## Biaxial strain in the (0001) plane and the volume per atom of MgAl2C2 (P-3m1)

In this example, runs with PBE in ABINIT 10.8.3 are made at different settings of biaxial strain in the (0001) plane until the volume per atom of MgAl2C2 (P-3m1) lies within 0.1 Å³ of 11.8 Å³. For this question, the available settings are -1.2, 0, +1.2 and +2.4 % only.

The search starts at 0 %. The result there is 11.6 Å³.

The current value is too low, and stretching a crystal usually gives it more volume. Accordingly, +1.2 % is chosen next. It gives 11.8 Å³. This agrees with the target of 11.8 Å³ to within the tolerance, which ends the search after two runs.